This entry tracks a search for the biaxial strain in the (001) plane that brings the maximum zone-centre phonon frequency without LO shift of SiC7 (P-43m) to 1198 cm⁻¹, within 2 cm⁻¹, using PBE calculations in ABINIT 10.8.3. Bear in mind that we can only look at 0, +0.8, +1.6 and +2.4 %, since those are the settings for which runs can be done here.

The search begins at 0 %, which gives 1212 cm⁻¹. The first run sat at one end of the available settings and its value came out too high. That leaves only the settings on one side, so the next run uses +1.6 %, which gives 1186 cm⁻¹.

A straight-line estimate through the last two runs lands at about +0.86 %. Since +0.8 % is the nearest available setting, that was run next, giving 1199 cm⁻¹. That is close enough to the target of 1198 cm⁻¹, and the search ends.

The table below lists every run described above, in the order in which they were made.

| strain (%) | max. phonon at Γ, no LO shift (cm⁻¹) |
|---|---|
| 0 | 1212 |
| 1.6 | 1186 |
| 0.8 | 1199 |